The task is to identify which of 8 crystals of four elements has a band gap of 0.6 eV within 0.1 eV. Candidates are calculated one after another with PBE+D3, using GPAW. Structural relaxation was carried out with r2SCAN before the calculations reported here. The table below summarizes the mean atomic mass of each candidate, which does not need to be calculated.

```
candidate    structure  mean atomic mass (u)
AlIn2AsP2           Cm                    66
In3CuAg2Sn2         Pm                   108
BeCdSn2P4          I-4                    60
Al2GaSb2As        Imm2                    74
LaAl2BiO6          R32                    50
Al2In2BP5           Cm                    45
AlIn3Tl2Sb6       C222                   126
Na3SbSeS3          R3m                    46
```

Among crystals of four elements, earlier results indicate that the band gap is mostly smaller where the mean atomic mass is higher. This trend was used in selecting candidates. The search is started with AlIn2AsP2, which gives 0.9 eV. A crystal with a higher mean atomic mass is required because the result lies above the target. In3CuAg2Sn2, with a mean atomic mass of 108 u, is calculated next and gives 0.0 eV. The straight line through the latest two results reaches the target near a mean atomic mass of 80 u. Al2GaSb2As, whose mean atomic mass of 74 u is the closest of the remaining candidates, is calculated next and gives 0.6 eV. A value of 0.6 eV is obtained for Al2GaSb2As, which meets the target after three runs.